# Films with (001) faces screened for a target electron affinity

The aim is to identify, among 14 films with (001) faces, one whose electron affinity equals 5.435 eV within 0.100 eV. Each candidate is calculated separately in VASP 6.6.1 using PBE. Previous calculations give the following values of the band gap for the candidates.

| candidate | crystal structure | film | band gap (eV) |
|---|---|---|---|
| CdAs(001) | Pbca | 4.1 Å | 1.06 |
| LuNbO4(001) | P2_1 | 5.3 Å | 2.36 |
| Sc2AlN3(001) | – | 13 Å, Sc at the surface | 0.15 |
| GaInO3(001) | C2/m | 11.9 Å | 0.48 |
| TaNO(001) | P2_1/c | 7.7 Å | 1.92 |
| CsAgCl2(001) | Cmcm | 5.8 Å | 2.85 |
| Pb3Se2S(001) | Immm | 13.0 Å | 0.98 |
| NaBiSe2(001) | Fd-3m | 9.1 Å | 1.27 |
| NaTaO3(001) | Pnma | 5.5 Å | 3.48 |
| NiWO4(001) | P2/c | 9.9 Å | 0.64 |
| HfSiO4(001) | I4_1/a | 7.9 Å | 4.57 |
| TiS2(001) | Fd-3m | 4.9 Å | 0.74 |
| AlInO3(001) | C2/m | 5.9 Å | 1.03 |
| HfGeO4(001) | I4_1/a | 10.6 Å | 3.52 |

The search is guided by earlier results for films with (001) faces: in these, a larger band gap is mostly accompanied by a smaller electron affinity. The initial calculation, for GaInO3(001), returns 5.989 eV. Too high, so AlInO3(001) is tried next, with a larger band gap of 1.03 eV. Its result is 5.406 eV. The deviation from the target is within the tolerance, which identifies this crystal as the one sought.